Question: at which strain along [1-100] under uniaxial stress does the transverse strain of ZnCuO2 (P3m1) reach 0.8 %, within 0.1 %? Calculations with r2SCAN in VASP answer it. Runs are possible only at -2, -1, +1 and +2 %.

The search starts at -1 %, which gives 0.4 %.

The current result is too low. This points to -2 %, because a crystal that is stretched in one direction usually shrinks across it, and the run at -2 % gives 0.8 %.

The target, 0.8 %, is reached within tolerance, so the search ends here after two runs.